At which thickness of a film with (001) faces does the ionisation energy of KNaTe (Pnma) reach 3.575 eV within 0.020 eV? Determined by calculations with r2SCAN in GPAW. Calculations can be run at 4.6, 9.2, 13.9 and 18.5 Å and at no other settings.

At 13.9 Å the value is 3.627 eV. The result is too high, but a single run does not give the direction. At 9.2 Å: 3.580 eV. That matches 3.575 eV within tolerance, and the search stops here, after two runs.